Target: a shear modulus of 60.9 GPa, with a tolerance of 3.0 GPa, from a pool of 11 crystals that contain oxygen. We calculate candidates one by one with PBEsol in VASP 6.6.1. The table shows the volume per atom of every candidate, taken from earlier calculations.

| candidate | structure | volume per atom (Å³) |
|---|---|---|
| Li2ZrWO6 | P4/m | 11.616 |
| MgGeO3 | Pnma | 9.253 |
| ZnIn2O4 | spinel | 12.732 |
| CsCdP3O6 | R3 | 17.295 |
| CaZn2CdO4 | Amm2 | 14.790 |
| TiSiN2O | Cc | 14.115 |
| Na3PN2O6 | Imm2 | 14.143 |
| SiGeP2O | Cc | 18.590 |
| SrZrTeO2 | P4/mmm | 20.849 |
| SrO | NiAs type | 16.649 |
| Li3In2CoO6 | C2/m | 9.979 |

Earlier results for crystals that contain oxygen show that those with a larger volume per atom mostly have a lower shear modulus. We use this to choose the next candidate.

The first candidate is Na3PN2O6, and its shear modulus comes out as 10.4 GPa.

Too low, which points to a smaller volume per atom. MgGeO3, at 9.253 Å³, gives 114.8 GPa.

A linear estimate through the last two points suggests a volume per atom near 11.778 Å³. Li2ZrWO6, with 11.616 Å³, is the nearest candidate left, and it gives 84.8 GPa.

Drawing a line through the last two points, the target sits near a volume per atom of 13.499 Å³. TiSiN2O comes closest with 14.115 Å³ and gives 44.2 GPa.

From the last two results, a straight line gives a volume per atom of about 13.087 Å³. Closest among the rest is ZnIn2O4 at 12.732 Å³, which gives 60.0 GPa.

That is close enough to 60.9 GPa. This crystal is the answer, and the search took five runs.